Using HSE06@PBE in GPAW, I vary the thickness of a film with (11-20) faces until the ionisation energy of Cs2O (R-3m) is 3.274 eV to within 0.002 eV. Before these runs, the structures were relaxed with r2SCAN. For this, I am restricted to runs at 6.2, 10.3, 14.4 and 18.6 Å.

Run 1 at 18.6 Å: 3.268 eV. My starting point was already at the end of the range, and the result there was too low. That leaves only one direction to go, so the next run was 14.4 Å, which gave 3.273 eV. Good enough: the result is within tolerance, and I made two runs in total.